For MnTe (NiAs type), the aim is to find the biaxial strain in the (11-20) plane at which the Fermi velocity comes to 2.77 ×10⁵ m/s, within 0.01 ×10⁵ m/s, using LDA calculations in GPAW. The crystal structures had been relaxed beforehand with PBEsol. Within this work, runs are possible at 0, +0.5, +1 and +1.5 % and at no other settings.

A first run is made at 0 % and gives 2.74 ×10⁵ m/s. Because the opening run already used the outermost setting and came out too low, the search could move in one direction only. The next run used +0.5 %, with the result 2.77 ×10⁵ m/s. Since this result is close enough to the target of 2.77 ×10⁵ m/s, the search ends.